We have 10 films with (11-20) faces. We want one with an electron affinity of 3.37 eV, give or take 0.04 eV. Each candidate is calculated in turn with r2SCAN+D3(BJ) in the unnamed plane-wave code. These calculations use structures that were relaxed with r2SCAN.

The following table lists the band gap of the candidates. All values come from earlier calculations.

```
candidate           crystal structure    film  band gap (eV)
CdSnO3(11-20)                     R-3   5.5 Å           1.83
LuGaO3(11-20)                     R3c   8.1 Å           3.10
ZnCdSeS(11-20)                    R3m  10.0 Å           1.98
In5P3N2(11-20)                    R3m   7.8 Å           0.88
Zn5Te4Se(11-20)                   R3m   4.2 Å           2.88
In3AsP2(11-20)                   P3m1   6.4 Å           0.87
Ga3InSb2As2(11-20)               P3m1  10.7 Å           0.89
ScGa3C3(11-20)                  P-6m2   8.6 Å           0.55
ZnCdTe2(11-20)                   P3m1   6.6 Å           2.31
Zn2Cd3Se2S3(11-20)                R3m   8.1 Å           2.14
```

For films with (11-20) faces, band gap and electron affinity tend to move in opposite directions. A larger band gap mostly means a smaller electron affinity. This trend steers the search.

The search begins with In5P3N2(11-20), which gives 4.50 eV.

The result is too high. ZnCdTe2(11-20) has a larger band gap, namely 2.31 eV. It comes out at 3.39 eV.

The target was 3.37 eV. This crystal meets it, so the search stops here.